The goal is a density of 8.2 g/cm³, within 0.3 g/cm³. There are 12 crystals of space group P1 to choose from, and each is calculated with PBE in VASP 6.6.1 only when needed.

The mean atomic mass of each candidate is already known and is listed below:

```
candidate	mean atomic mass (u)
PtSeS4	67
Nb2SnSe	96
Hf2O3	81
HfSn2Se6	99
Li2Rh	39
SiN2	19
In5Bi7Te5Se7	134
In8O11	58
Rh3Os5	157
NaI	75
TiAl	37
CsH3	34
```

To pick the next candidate, we use a trend seen in earlier results for crystals of space group P1: a higher mean atomic mass mostly comes with a higher density. The search begins with PtSeS4, whose density is 4.5 g/cm³. Since the result is too low, we pick a crystal with a higher mean atomic mass, namely HfSn2Se6 (99 u), and get 5.3 g/cm³. The result is too low, so the search moves to a higher mean atomic mass. For In5Bi7Te5Se7, with 134 u, the value is 7.1 g/cm³. The last two results, joined by a straight line, point to a mean atomic mass of about 155 u. Of those left, Rh3Os5 with 157 u is nearest. It yields 18.4 g/cm³. After four runs, the search stops without a match. The results so far and the rule behind the search say that the wanted crystal should have a mean atomic mass between 134 u and 157 u. None of the untried candidates falls in that range. The closest result was that of In5Bi7Te5Se7, with 7.1 g/cm³.